Which of the crystals of space group P4/mmm that contain platinum has the wanted density

Target: a density of 7.871 g/cm³, give or take 0.200 g/cm³. Candidates: 13 crystals of space group P4/mmm that contain platinum. Method: PBEsol in VASP 6.6.1, one crystal per run.

The table lists the known mean atomic mass of each candidate.

```
candidate   mean atomic mass (u)
Fe13Pt3                    81.95
Sc2V2CuPt                  75.07
NbPtRh2                   123.45
Al6PtRh4Ir                 80.07
Cu9Pt2Rh                   88.75
Fe2Pd5Pt                  104.86
Al4CoNiPt2                 76.96
Cu5Pt                      85.47
NiCu9Pt2                   85.06
Al6CoAg4Pt                 70.62
Ni5Pd2Pt                   87.67
CuPt                      129.31
Zr2AgPt                   121.35
```

For crystals of space group P4/mmm that contain platinum, earlier results point one way: a higher mean atomic mass mostly comes with a higher density. The choice of candidate follows this.

Ni5Pd2Pt first. Its density is 11.988 g/cm³. Since that is too high, we pick a crystal with a lower mean atomic mass, namely Sc2V2CuPt at 75.07 u. It gives 7.814 g/cm³. So this is the crystal we were looking for.